### Search for the biaxial strain in the (11-20) plane that gives NaRhO2 (R-3m) the wanted mean nearest-neighbour distance

At which biaxial strain in the (11-20) plane does the mean nearest-neighbour distance of NaRhO2 (R-3m) reach 2.1811 Å, within 0.0006 Å? This was determined with PBE calculations in SIESTA. At 0, +1, +2 and +3 %, and at no other setting, runs could be performed.

Starting at +1 %, the calculation yields 2.1769 Å. Given that stretching a crystal usually moves its atoms apart, and that the value so far is too low, the next setting is +2 %. It gives 2.1810 Å. This lies within the tolerance, so the search ends here.